Let us ask at what pressure the mean nearest-neighbour distance of Si2GeO6 (C222) equals 1.6266 Å, allowing a tolerance of 0.0010 Å. The answer comes from calculations with PBEsol, made in GPAW. For this question the available settings are 0, 2.5, 5, 7.5 and 10 GPa, and the answer must be drawn from among them.

At 0 GPa, the starting point, the result is 1.6400 Å. It helps here to recall that pressure usually brings the atoms closer together. The value obtained so far is too high, so the next run uses 2.5 GPa, on the side this indicates, and yields 1.6332 Å. The last two runs, joined by a straight line, point to roughly 4.9 GPa. At 5 GPa, the nearest available setting, the result is 1.6271 Å. The target of 1.6266 Å is thus met within the tolerance, and the search ends.